Choosing among crystals with the zinc-blende structure by minimum direct gap

Which of 8 crystals with the zinc-blende structure has a minimum direct gap of 4.32 eV, to within 0.10 eV? The minimum direct gap is calculated for one candidate at a time, with rSCAN in GPAW 26.7.0. Before these calculations, all structures were relaxed using PBEsol. For every candidate, the mean atomic mass is already known and is given in the following table.

| candidate | mean atomic mass (u) |
|---|---|
| AlP | 28.98 |
| SiGe | 50.36 |
| GaP | 50.35 |
| CdTe | 120.00 |
| ZnO | 40.69 |
| MgO | 20.15 |
| CdSe | 95.69 |
| BP | 20.89 |

Previous work on crystals with the zinc-blende structure shows that a higher mean atomic mass mostly comes with a smaller minimum direct gap, which gives us a sensible order in which to try the candidates.

First, GaP is calculated, giving a minimum direct gap of 2.46 eV. The result is below the target, so we move to a crystal with a lower mean atomic mass. We choose MgO (20.15 u), which gives 4.30 eV. As this falls within the tolerance, the search ends with this crystal, after two runs in total.